### On finding a specified band gap among crystals of space group R3m that contain selenium

The question is which of 9 crystals of space group R3m that contain selenium has a band gap of 0.258 eV, within 0.040 eV. The band gap is calculated for one candidate at a time with r2SCAN+rVV10 in the unnamed code. Values of the mean nearest-neighbour distance are available for every candidate from prior calculations. They are given in the table.

| candidate | mean nearest-neighbour distance (Å) |
|---|---|
| ZnCdSe2 | 2.508 |
| Hg2TeSe | 2.701 |
| Cd2TeSe | 2.688 |
| GeSb2Se4 | 2.766 |
| MgPbSeS | 2.559 |
| Ga2TeSe | 2.497 |
| In4SeS3 | 2.553 |
| Ge4SnTe4Se | 2.814 |
| BiSbSe3 | 2.861 |

Among crystals of space group R3m that contain selenium, a larger mean nearest-neighbour distance has mostly gone with a smaller band gap in earlier results, and the choice is made accordingly.

1. Starting with In4SeS3, one obtains 1.048 eV.
2. Too high a result calls for a larger mean nearest-neighbour distance. The candidate GeSb2Se4, at 2.766 Å, gives 0.275 eV.

This crystal is therefore the one sought, and the search ends.